**Which of the films with (0001) faces has the wanted surface energy**

Target: a surface energy of 1.93 J/m², within 0.10 J/m². The candidates are 12 films with (0001) faces. We run PBE calculations in GPAW 26.7.0, one crystal after another. We already have mean nearest-neighbour distances for all candidates from earlier calculations. They are listed below.

| candidate | crystal structure | film | mean nearest-neighbour distance (Å) |
|---|---|---|---|
| Ga3Ni2(0001) | P-3m1 | 4.9 Å | 2.5017 |
| Li3Bi(0001) | P6_3/mmc | 17.0 Å | 2.7480 |
| CuS(0001) | P6_3/mmc | 22.0 Å | 2.2241 |
| WPb2(0001) | P6_222 | 7.6 Å | 2.9062 |
| WMo3(0001) | R-3m | 3.7 Å | 2.4656 |
| Ni(0001) | hcp | 8.2 Å | 2.4726 |
| Re(0001) | P6_3/mmc | 6.7 Å | 2.6968 |
| NaMo3Se3(0001) | P6_3/m | 6.8 Å | 2.6262 |
| Rb3Bi(0001) | P6_3/mmc | 11.6 Å | 3.8374 |
| Lu(0001) | hcp | 5.5 Å | 3.2982 |
| Ge3N4(0001) | P6_3/m | 4.7 Å | 1.8154 |
| In3Cd(0001) | P6_3/mmc | 10.8 Å | 3.2921 |

In earlier results for films with (0001) faces, candidates whose mean nearest-neighbour distance is larger mostly have a surface energy that is lower. We rely on this when choosing.

For Li3Bi(0001), the first candidate, we get 0.32 J/m².

This is too low. So we pick a crystal with a smaller mean nearest-neighbour distance: Ge3N4(0001), at 1.8154 Å. It gives 2.00 J/m².

This is the crystal the search was after. It took two runs to find it.